At which biaxial strain in the (001) plane does the density of states near the Fermi level of Ca2CrO4 (I4/mmm) reach 0.353 states/eV per atom? A deviation of 0.010 states/eV per atom is allowed. The runs use PBE in VASP. The settings at which a calculation may be performed are restricted to -1.5, 0, +1.5 and +3 %.

The search begins at +3 %. There the value is 0.507 states/eV per atom. The first run used a setting at one end of the range. Its result was too high. Only settings on one side remain. The next run uses 0 %. It gives 0.354 states/eV per atom. This result is within the tolerance. In total the search used two runs.